For SiGeN2O (P2_1), we look for the thickness of a film with (100) faces at which the minimum direct gap equals 3.384 eV to within 0.020 eV. Each run uses r2SCAN+rVV10 in the unnamed code. The crystal structures had been relaxed with PBEsol before these calculations. Calculations can be done at 4.8, 9.6, 14.4 and 19.2 Å only, which sets the resolution of the answer.

Starting from 14.4 Å, the calculation returns 3.648 eV. Too high, but a single run does not tell us the direction. At 4.8 Å the result is 3.379 eV. This is within the tolerance, so the search stops here.